Which biaxial strain in the (001) plane gives LiAgGeS3 (P2_1) the wanted density

The question for LiAgGeS3 (P2_1) is which biaxial strain in the (001) plane gives a density of 3.51 g/cm³ within 0.01 g/cm³. Runs with PBE in Quantum ESPRESSO settle it. The available runs cover -1, 0, +1 and +2 % and no other settings.

We start at -1 % and obtain 3.63 g/cm³. The current result is too high, and stretching a crystal usually lowers its density. The search accordingly continues with 0 % and obtains 3.59 g/cm³. From the last two runs, a linear estimate gives +2.0 %. At +2 %, the closest available setting, the result is 3.51 g/cm³. The target is reached at +2 %, where the value is 3.51 g/cm³.

Below, the runs described above are listed in the sequence in which they were made.

| strain (%) | density (g/cm³) |
|---|---|
| -1 | 3.63 |
| 0 | 3.59 |
| 2 | 3.51 |